Which pressure gives P4S5 (P2_1/m) a volume per atom of 19.912 Å³, within 0.100 Å³, is the question here, and calculations with r2SCAN+D3(BJ) in VASP 6.6.1 settle it. Only the settings 0, 1, 2 and 3 GPa enter the calculations, so the answer must come from among them.

Starting at 0 GPa, we find 22.746 Å³. The search now has a value that is too high. Because pressure lowers the volume per atom, it turns to 1 GPa, and this run produces 21.487 Å³.

From the last two runs, a linear estimate gives about 2.3 GPa. The nearest setting we can use is 2 GPa, which yields 20.628 Å³. The linear estimate from the last two runs points to about 2.8 GPa. We run the nearest available setting, 3 GPa, and obtain 19.968 Å³. The value now falls within the tolerance, which ends the search after four runs.